Using PBE in the unnamed plane-wave code, we calculate the density of 12 crystals that contain magnesium one by one until one comes within 0.10 g/cm³ of 4.69 g/cm³.

Known mean atomic mass of the candidates:

```
candidate,mean atomic mass (u)
Mg2O3 (R-3c),19
MgGa2S5 (P6/mmm),41
Rb2MgGaC6N6 (Fm-3m),26
MgH4 (I4/mmm),6
Mg2CdS3 (Cmc2_1),43
MgSe (zinc blende),52
MgC (Immm),18
Mg2B3 (P4_2/mcm),16
MgSn4N (P6/mmm),86
MgBe3Ge (P6/mmm),25
BaMgSbF (P4/nmm),76
MgO (P4mm),20
```

The choice is guided by a trend seen in earlier results for crystals that contain magnesium: the ones with a higher mean atomic mass mostly have a higher density.

Starting with Mg2O3, we get 2.86 g/cm³. That is too low. The next candidate, MgSe, has a higher mean atomic mass (52 u) and gives 3.18 g/cm³. Too low, so the next candidate should have a higher mean atomic mass. We take BaMgSbF (76 u) and get 4.74 g/cm³. BaMgSbF meets the target with 4.74 g/cm³, close enough to 4.69 g/cm³. That took three runs.